## Finding a crystal with a given ionisation energy among films that contain sodium

The search runs over 10 films that contain sodium. The target ionisation energy is 4.07 eV, within 0.20 eV. One candidate at a time gets an LDA calculation in SIESTA. Here is the band gap of each candidate. We know these from earlier calculations.

```
candidate       crystal structure                     film  band gap (eV)
Na3P(0001)               P6_3/mmc                   13.2 Å            0.6
Na3Li2Cl5(001)                  –  14 Å, Li at the surface            5.0
NaCl(001)               rock salt                   14.0 Å            5.2
NaSnP(11-20)               P6_3mc                    7.7 Å            1.0
Na2Te(311)           antifluorite                    8.7 Å            1.4
NaH(110)                rock salt                    6.8 Å            2.8
NaTlF2(11-20)                R-3m                    7.0 Å            2.8
NaAlSeS(11-20)                R3m                   12.6 Å            1.9
Na3Bi(0001)              P6_3/mmc                    4.8 Å            0.3
Na2AgCl3(001)                   –   8 Å, Na at the surface            2.2
```

For films that contain sodium, a larger band gap mostly goes with a higher ionisation energy. That is what earlier results show. So it guides which candidate we pick.

We calculate Na3Li2Cl5(001) first and get 7.13 eV.

The value is above the target. Next comes a crystal with a smaller band gap: Na2Te(311), at 1.4 eV. Its result is 3.87 eV.

This is close enough to 4.07 eV. So this crystal is the one we wanted.